**Selecting from crystals that contain phosphorus by target effective hole mass**

Calculations with mBJ in VASP are run on one candidate at a time to find which of 14 crystals that contain phosphorus has an effective hole mass of 0.123 mₑ, within 0.010 mₑ. The crystal structures had been relaxed beforehand with PBE. Earlier calculations supply the band gap for the candidates, tabulated here.

```
candidate   structure  band gap (eV)
AlIn5P6            Pm          1.675
Al2AsP            R3m          2.149
Al6GaBP8        P-42m          2.064
Sr2CdP2          Ibam          1.734
Ga5Sb2As2P         Cm          0.780
Al3As2P         I-4m2          2.231
Ga6SbAs4P          R3          1.081
Ga4SbAsP2          Cm          0.897
GaP              R-3m          1.548
KPS3             C2/m          2.880
Al2Ga2AsP3         Pm          2.154
In3As2P         I-4m2          0.653
GaInP2            R3m          1.502
AlGa2SbP2        P3m1          0.477
```

In crystals that contain phosphorus, as earlier results show, a larger effective hole mass mostly accompanies a larger band gap. The search uses this as a guide.

First comes Sr2CdP2. Its effective hole mass is 0.503 mₑ.

The last result is too high, so a crystal with a smaller band gap comes next: GaInP2, at 1.502 eV. It gives 0.272 mₑ.

Above target. Next is Ga6SbAs4P, whose band gap is smaller, at 1.081 eV. It returns 0.203 mₑ.

By a linear estimate, the target corresponds to a band gap of about 0.593 eV. Of the remaining candidates, In3As2P is closest at 0.653 eV. Its result is 0.127 mₑ.

The search ends with this crystal, which meets the target after four runs.